Pressure as a route to a target shortest interatomic distance in GaSb (zinc blende)

For GaSb (zinc blende), we seek the pressure at which the shortest interatomic distance comes to 2.654 Å within 0.004 Å, using PBEsol calculations in the unnamed code. Calculations are available only at -2, -1, 0, 0.9, 2.1, 4.5, 9, 15, 22.5 and 30 GPa, so the answer must be chosen from these settings.

At 0 GPa, the starting point, the result is 2.646 Å. It is known that pressure usually brings the atoms closer together. The present value is too low, so the search moves to -2 GPa and obtains 2.685 Å. The next run is placed at -1 GPa, between -2 GPa and 0 GPa, whose results lie on either side of the target. It gives 2.664 Å. Between the neighbouring settings -1 GPa and 0 GPa the result crosses 2.654 Å, but no available setting lands within the tolerance. The closest is 0 GPa, at 2.646 Å. A linear estimate puts the crossing at about -0.44 GPa.

The table below lists all runs described above, in the order in which they were performed.

```
pressure (GPa)  shortest distance (Å)
0                               2.646
-2                              2.685
-1                              2.664
```